This section determines the biaxial strain in the (0001) plane at which the volume per atom of B2SbAs3 (P-6m2) reaches 21.5 Å³, within 0.1 Å³, using PBE+D3(BJ) calculations in GPAW. Runs can be carried out at -2, -1, 0, +1 and +2 %, and at no other setting.

The search begins at 0 %, where the result is 20.8 Å³. Physical reasoning fixes the next step. The present value is too low, and stretching a crystal usually gives it more volume, so the search continues with +2 %, giving 21.5 Å³. This value lies within the tolerance of the target, so the search stops here.